### Finding the pressure at which Ni8Si3Ge (Imm2) reaches a target density

The pressure is sought at which the density of Ni8Si3Ge (Imm2) reaches 8.081 g/cm³, within 0.010 g/cm³. This is answered by calculations with PBEsol in VASP. The runs are limited to 0, 2, 4, 6 and 8 GPa.

A first run at 8 GPa gives 8.280 g/cm³.

6 GPa is chosen next. The reason is that the current value is too high and pressure raises the density. The run at 6 GPa gives 8.214 g/cm³.

A straight line through the last two runs reaches the target at about 2.0 GPa. The nearest available setting is 2 GPa. It gives 8.076 g/cm³.

This is within the tolerance, and the search ends.